The search for a specified electron affinity among films with (110) faces

The task is to find, among 13 films with (110) faces, a crystal whose electron affinity is 3.41 eV, with a tolerance of 0.10 eV. Each candidate is calculated in turn using HSE06 in VASP. The calculations use structures that had previously been relaxed with PBE. The table below lists the band gap of each candidate, taken from earlier calculations.

| candidate | crystal structure | film | band gap (eV) |
|---|---|---|---|
| ZnTe(110) | zinc blende | 6.6 Å | 2.437 |
| PbSe(110) | rock salt | 8.8 Å | 1.765 |
| CsH(110) | CsCl type | 10.9 Å | 2.664 |
| NaBr(110) | rock salt | 10.6 Å | 4.723 |
| ZnSnSb2(110) | I-42d | 6.8 Å | 0.326 |
| ZnGeP2(110) | I-42d | 9.7 Å | 1.405 |
| In2Ge2O7(110) | C2/m | 10.6 Å | 3.160 |
| Li2S(110) | antifluorite | 8.1 Å | 4.541 |
| CdSe(110) | zinc blende | 13.1 Å | 1.997 |
| BaS(110) | rock salt | 9.1 Å | 3.089 |
| Ba2S3(110) | I4_1md | 4.3 Å | 2.744 |
| MgZnO2(110) | P4/mmm | 4.3 Å | 2.713 |
| BP(110) | zinc blende | 8.0 Å | 1.407 |

For films with (110) faces, previous results indicate that the electron affinity is mostly smaller where the band gap is larger. The search makes use of this when choosing the next crystal.

The first candidate is Li2S(110), whose electron affinity comes out as 1.57 eV. As the result lies below the target, the next choice is BaS(110), with a smaller band gap of 3.089 eV. It gives 1.43 eV. Here the rule of thumb fails, as BaS(110) is further from the target. Since band gap is not all that counts, we proceed with the search. Since the value falls short of the target, the next candidate should have a smaller band gap. This is ZnGeP2(110), at 1.405 eV, which yields 4.40 eV. The last two results, taken on a straight line, point to a band gap of about 1.966 eV. We therefore take CdSe(110), whose band gap of 1.997 eV is nearest, and obtain 4.28 eV. As the result lies above the target, the next choice is MgZnO2(110), with a larger band gap of 2.713 eV. It gives 2.93 eV. From the last two results, a straight line suggests a band gap of about 2.458 eV. The remaining candidate closest to this is ZnTe(110) (2.437 eV), giving 3.34 eV. This crystal meets the requirement, and the search is complete.